The target is a mean nearest-neighbour distance of 2.3087 Å, with a tolerance of 0.0300 Å. We compute candidates from 14 crystals that contain nickel one after the other, using PBEsol in the unnamed plane-wave code. We start from the mean atomic mass, which is known for all candidates:

| candidate | structure | mean atomic mass (u) |
|---|---|---|
| Na4AlGaNi2F14 | C2/m | 26.0 |
| Ni3S2 | R32 | 48.0 |
| CoNiCu4Ag2 | P4/nmm | 73.4 |
| MnCoNi6 | P4/mmm | 58.3 |
| Fe7Co4Ni3 | Pm | 57.3 |
| Mg2ZnNiO4 | Pm | 29.6 |
| ZnNiO2 | P-4m2 | 39.0 |
| NiIr2RuSi8 | Pmmm | 64.1 |
| NiSb3 | Im-3 | 106.0 |
| In2Ni3Sn | P6/mmm | 87.4 |
| TiZnNi2 | Heusler | 57.7 |
| MnCo4Ni3 | P-4m2 | 58.3 |
| CoNiIrSi6 | Imm2 | 53.2 |
| Ni3P | P6_322 | 51.8 |

Earlier results for crystals that contain nickel show that those with a higher mean atomic mass mostly have a larger mean nearest-neighbour distance. This guides the choice of the next candidate.

1. We begin with Mg2ZnNiO4 and find 1.9498 Å.
2. Since the result is too low, we go to a higher mean atomic mass: MnCoNi6, at 58.3 u, gives 2.4492 Å.
3. From a linear estimate through the last two points, the target lies at a mean atomic mass of about 50.2 u. Ni3P, at 51.8 u, comes closest and returns 2.1361 Å.
4. A straight line through the two latest results points to a mean atomic mass near 55.4 u. Of the candidates left, Fe7Co4Ni3 (57.3 u) fits best. It gives 2.4613 Å.
5. A straight line through the last two results puts the target at a mean atomic mass of about 54.7 u. Among the remaining candidates CoNiIrSi6 comes nearest (53.2 u), and it gives 2.3209 Å.

This crystal is the one the search looks for, and the search ends after five runs.